### Finding the strain along [11-20] under uniaxial stress that gives MgZnGe2O6 (R3) the wanted minimum direct gap

Here we search for the strain along [11-20] under uniaxial stress at which the minimum direct gap of MgZnGe2O6 (R3) equals 3.120 eV to within 0.006 eV, using LDA in SIESTA. The geometries come from an earlier relaxation with PBEsol. Calculations are only available at the following settings: -2.4, -1.2, 0, +1.2 and +2.4 %.

The starting point is −1.2 %, with a result of 3.102 eV. That is too low, and one run does not tell us which way to go, so we try a second run at 0 %. It gives 3.075 eV. From a straight line through the two latest points, the target should lie near −2.0 %. At −2.4 %, the nearest available setting, we get 3.116 eV. That falls within the tolerance, which finishes the search after three runs.